**Tuning the band gap of La2O3 (P-3m1) by strain along [0001] under uniaxial stress**

Target: a band gap of 4.210 eV for La2O3 (P-3m1), within 0.010 eV. I vary the strain along [0001] under uniaxial stress and calculate with LAK, using VASP. Runs are possible at -3.6, -2.4, -1.2 and 0 % only.

At 0 % the result is 4.287 eV. I started at one end of the available settings and the value was too high. Every remaining setting lies on one side. With −1.2 % the value is 4.238 eV.

From a straight line through the last two runs: about −1.9 %. Next run at −2.4 %, the closest I can use. Result: 4.186 eV. There is no setting to report. The target sits between the results for the adjacent settings −2.4 % and −1.2 %, and neither is close enough. Of the two, −2.4 % is closer (4.186 eV). On a straight line between them, 4.210 eV corresponds to about −1.8 %.